**Notes on pressure and the target lattice parameter c of SnPb2Se3 (P-3m1)**

The lattice parameter c of SnPb2Se3 (P-3m1) should come to 10.484 Å (tolerance 0.010 Å). The pressure is varied, and each setting is calculated with PBE in the unnamed code. Calculations are limited to 0, 1, 2, 3 and 4 GPa.

Starting at 0 GPa, the calculation gives 10.685 Å. Pressure usually shortens the lattice parameters. With the value too high, that points to 1 GPa as the next setting. Result: 10.615 Å. Straight-line estimate: 2.9 GPa. The run at 3 GPa, nearest to it, yields 10.487 Å. Target reached, and the search ends after three runs.